# Search among crystals that contain lithium for a chosen minimum direct gap

The aim is to find, among 14 crystals that contain lithium, a crystal whose minimum direct gap is 2.33 eV to within 0.10 eV. The minimum direct gap was computed with PBEsol in VASP 6.6.1, one candidate at a time.

From earlier calculations, the formation energy of each candidate is known. We list these values here.

```
candidate    structure  formation energy (eV/atom)
Li16TaNbP8O         R3                     -0.8185
Li2PdO2           Immm                     -1.4255
Li6AsN           P-6m2                     -0.4404
LiLaSn2O6       P4/mmm                     -2.1708
NaLi2LaSb2       P-3m1                     -0.8394
Li2Nb2S3O3          R3                     -1.6806
LiCoSeO            R3m                     -0.9849
Li4LaNbN4         P2/m                     -0.9362
LiGaTe2          I-42d                     -0.5789
LiGaO2        P4_12_12                     -2.0870
Li2Ga2TeSe3         C2                     -0.8020
LiSbTe2           R-3m                     -0.4456
K4LiF5            R-3m                     -2.6899
SrLi4Se2I2      P4/mmm                     -1.3732
```

In earlier results for crystals that contain lithium, the formation energy and the minimum direct gap mostly move in opposite directions, so that a higher formation energy goes with a smaller minimum direct gap. We use this to pick candidates.

The search begins with Li2PdO2. Its minimum direct gap is 1.76 eV. Too low a value calls for a lower formation energy. The next candidate is Li2Nb2S3O3, at -1.6806 eV/atom, and it gives 1.02 eV. The result for Li2Nb2S3O3 moved away from the target, against the rule of thumb, so the formation energy is not all that matters here. The search continues nonetheless. Since the result is too low, we moved to a lower formation energy and calculated LiLaSn2O6 (-2.1708 eV/atom), obtaining 2.27 eV. That matches the target of 2.33 eV, so this is the crystal sought, found after three runs.